Selecting from crystals of space group P3m1 that contain selenium by target longitudinal speed of sound

Calculations with PET-MAD-S 1.6+D3(BJ) in UPET are run on one candidate at a time to find which of 9 crystals of space group P3m1 that contain selenium has a longitudinal speed of sound of 3.60 km/s, within 0.08 km/s.

Each candidate's mean atomic mass is known in advance:

```json
[
  {"candidate": "Hg3SeS2", "mean atomic mass (u)": 124.1},
  {"candidate": "Mg3Se2S", "mean atomic mass (u)": 43.8},
  {"candidate": "BaCd2SeC", "mean atomic mass (u)": 90.6},
  {"candidate": "MgZnSe2", "mean atomic mass (u)": 61.9},
  {"candidate": "YAgSe2", "mean atomic mass (u)": 88.7},
  {"candidate": "Be3CdSeS3", "mean atomic mass (u)": 39.3},
  {"candidate": "Zn2Cd3HgSe6", "mean atomic mass (u)": 95.2},
  {"candidate": "BeCdSeS", "mean atomic mass (u)": 58.1},
  {"candidate": "Cd2TeSe", "mean atomic mass (u)": 107.8}
]
```

Among crystals of space group P3m1 that contain selenium, a higher mean atomic mass has mostly gone with a lower longitudinal speed of sound in earlier results. The choice follows this.

First comes MgZnSe2. Its longitudinal speed of sound is 4.42 km/s.

Above target. Next is YAgSe2, whose mean atomic mass is higher, at 88.7 u. It returns 3.62 km/s.

Close enough to 3.60 km/s, so this crystal is the one looked for.